## Setting the volume per atom of Ba2Sc4ZrHfO12 (Pm) by adjusting the pressure

At which pressure does Ba2Sc4ZrHfO12 (Pm) attain a volume per atom of 12.72 Å³ within 0.05 Å³? I address this question with MACE-MPA-0 in MACE. For this question I was limited to 0, 4, 8 and 16 GPa.

My first run, at 0 GPa, gives 13.07 Å³. At this point my result was too high. It is known that pressure lowers the volume per atom, so the next setting I chose was 8 GPa, and it yielded 12.46 Å³. The last two runs, joined by a straight line, put the target at roughly 4.6 GPa. At 4 GPa, the nearest available setting, I find 12.74 Å³. The result agrees with 12.72 Å³ within the tolerance, which concluded the search. In total I made three runs.